Setting the mean nearest-neighbour distance of Cu2AgSb (F-43m) by way of the pressure

The question is at what pressure the mean nearest-neighbour distance of Cu2AgSb (F-43m) equals 2.7509 Å, give or take 0.0020 Å. Each run is an r2SCAN calculation in VASP 6.6.1. The available settings are 0, 2, 4 and 6 GPa, and no others.

At 0 GPa, the result is 2.7834 Å. We are too high at the moment. Since pressure usually brings the atoms closer together, 2 GPa is the sensible next step. It comes out at 2.7657 Å. The last two runs, joined by a straight line, point to about 3.7 GPa. So the next run is at 4 GPa, the nearest setting available, and it gives 2.7495 Å. Good enough. The search is finished.